The task is to find, among 10 crystals of three elements, one whose formation energy is −0.75 eV/atom to within 0.08 eV/atom. Each candidate is calculated separately with PBE+D3(BJ) in SIESTA. Earlier calculations give the volume per atom of each candidate, as listed in the table below.

```
candidate  structure  volume per atom (Å³)
ZnIn2Te4       I-42m                  33.8
AlIn2P3        I-4m2                  23.9
GaInSe2       Pmn2_1                  27.5
NaPF4           Cmcm                  15.2
Cs2CdCl4      I4/mmm                  33.6
MgZnO2          R-3m                   9.7
Mg4CdTe5         R3m                  33.9
MgCdO2          R-3m                  11.3
Ga3InTe4        P3m1                  31.1
MgZn6O7         Imm2                  12.1
```

For crystals of three elements, earlier results show that volume per atom and formation energy mostly rise together: a larger volume per atom usually means a higher formation energy. The choice follows from this.

The first candidate is NaPF4, with a formation energy of −2.46 eV/atom. Too low. A larger volume per atom should help, so the next candidate is Mg4CdTe5, with a volume per atom of 33.9 Å³. It gives −0.70 eV/atom. No further crystals need to be checked, since this one is within the tolerance of the target.